SevenNet-l3i5 calculations in SevenNet 0.13.0 are used to find at which share of Ti replaced by Nb the volume per atom of BaTiO3 (cubic perovskite) equals 13.62 Å³, within 0.06 Å³. The accessible settings are limited to 0, 33.3, 66.7 and 100 %, and no intermediate values can be run.

Starting at 66.7 %, the result is 13.96 Å³. To find the direction, a second run is made at 33.3 %, because the first value is too high. The result is 13.59 Å³. This meets the target of 13.62 Å³ within the tolerance, and no further runs are needed after two runs.